A target band gap among crystals that contain aluminium

Using HSE03 in the unnamed plane-wave code, we calculate the band gap of 13 crystals that contain aluminium one at a time until one lies within 0.1 eV of 3.1 eV. Structure relaxation was done separately, with PBEsol, before these runs.

The mean atomic mass needs no new calculation. Its values for all candidates are:

| candidate | structure | mean atomic mass (u) |
|---|---|---|
| Al3SbAsN | P3m1 | 49 |
| TaAlO4 | C2/m | 45 |
| NbAlO4 | P-4m2 | 31 |
| Al2InAs3 | I-4m2 | 66 |
| AlCuC2O6 | R-3 | 21 |
| YAl2InN4 | I-4m2 | 39 |
| AlGaInAs3 | C222_1 | 73 |
| SrCeAlO4 | I4mm | 46 |
| AlGa4Sb5 | R3m | 91 |
| AlIn5AsP5 | P3m1 | 69 |
| AlIn4As2P3 | R3m | 73 |
| AlGa3In2As6 | C2 | 76 |
| ScAl2InN4 | P3m1 | 34 |

For crystals that contain aluminium, earlier results link a higher mean atomic mass to a smaller band gap in most cases. The choice of candidates follows this rule.

Starting with ScAl2InN4, we get 2.5 eV. The value is too low. AlCuC2O6, with a lower mean atomic mass of 21 u, comes next and gives 3.1 eV. The search ends with this crystal, which meets the target after two runs.